Goal of this search: a change in volume per atom of -5.472 % for Mn3CdTe4 (P-3m1), with a tolerance of 0.400 %. The setting varied is pressure. Calculations use optB86b-vdW in VASP 6.6.1. Each run must use one of the listed settings. These are 1.5, 3, 4.5 and 6 GPa.

We start at 4.5 GPa. The result is -7.944 %. Too low, then. With one run, the direction is not yet clear. We try 1.5 GPa next and get -2.837 %. Draw a straight line through the last two results. It hits the target at about 3.0 GPa. We run the nearest setting, 3 GPa, and get -5.452 %. That is close enough to -5.472 %. The search stops after three runs.